Setting the effective electron mass of BaZrAl2O6 (R32) with the pressure: a worked example

In this example we search for a value of the pressure. At that value, the effective electron mass of BaZrAl2O6 (R32) should be 1.457 mₑ, give or take 0.007 mₑ. We use r2SCAN in VASP 6.6.1 for every run. Only the following settings can be chosen for a run: 0, 3, 6 and 12 GPa.

The first run is at 6 GPa. It gives 1.506 mₑ.

The target is lower than this. With only one run, the direction is unknown. So we also calculate at 12 GPa, which yields 1.455 mₑ. We have hit the target within the tolerance. The search is over.